A minimum direct gap of 0.791 eV, within 0.100 eV, is the target. The 11 candidates are crystals that contain zinc, and each is calculated individually with PBE+D3(BJ) in GPAW. The structures were not relaxed at the level used here. They were relaxed beforehand with PBE. The table below gives the known mean atomic mass for every candidate.

| candidate | structure | mean atomic mass (u) |
|---|---|---|
| MgZnCdTe3 | P3m1 | 97.5 |
| Mg6ZnCdO8 | C2/m | 28.2 |
| ZnSnO3 | R-3 | 46.4 |
| ZnSiAsP | I2_12_12_1 | 49.8 |
| ZnGeAsP | I2_12_12_1 | 61.0 |
| ZnSiO3 | R32 | 28.3 |
| ZnSiO3 | R-3 | 28.3 |
| CdZnS2 | P3m1 | 60.5 |
| ZnCd2Te3 | P6_3mc | 112.2 |
| LiZnP | half-Heusler | 34.4 |
| Zn2CdHgTe4 | P-42m | 119.3 |

The choice of candidates rests on earlier results for crystals that contain zinc. In these, the minimum direct gap is mostly smaller where the mean atomic mass is higher. ZnSiO3 (R32) is calculated first. The result is 3.386 eV. The result is above the target. The next candidate, ZnCd2Te3, has a higher mean atomic mass of 112.2 u and gives 0.621 eV. A straight line through the last two points indicates a mean atomic mass of about 107.0 u, and MgZnCdTe3, whose mean atomic mass of 97.5 u is the nearest among the rest, returns 0.976 eV. The three runs did not yield a crystal that meets the target of 0.791 eV. On the basis of the results and the search rule, such a crystal would have a mean atomic mass between 97.5 u and 112.2 u. There is no remaining candidate in that range. The closest value obtained was 0.621 eV, for ZnCd2Te3.